Out of 11 crystals of space group P3m1, which one has a mean nearest-neighbour distance of 1.960 Å (within 0.030 Å)? To find out, we calculated the mean nearest-neighbour distance for the candidates one after the other, using r2SCAN in GPAW 26.7.0. The known mean atomic mass values of the candidates are these:

| candidate | mean atomic mass (u) |
|---|---|
| HfTiNbN3 | 60.21 |
| Ta2NbP3 | 91.29 |
| SiC5 | 14.69 |
| GeC | 42.32 |
| AlBAs2 | 46.91 |
| NbSi3C4 | 28.15 |
| Ge3Sn2Pb3 | 134.61 |
| Hg6Te3Se2S | 148.03 |
| NaCu4Se2S2 | 55.47 |
| AlGa2P3 | 43.23 |
| Al2CuPt2 | 101.53 |

Among crystals of space group P3m1, earlier results show that a larger mean nearest-neighbour distance is mostly found where the mean atomic mass is higher. This guided our choice.

The first candidate is Al2CuPt2, and its mean nearest-neighbour distance comes out as 2.494 Å. The result is too high. NbSi3C4, with a mean atomic mass of 28.15 u, is a candidate with a lower mean atomic mass, and it gives 1.928 Å. A linear estimate based on the last two results gives a mean atomic mass of about 32.30 u. Of the remaining crystals, GeC is closest at 42.32 u, and its result is 1.979 Å. That is close enough, so this is the one.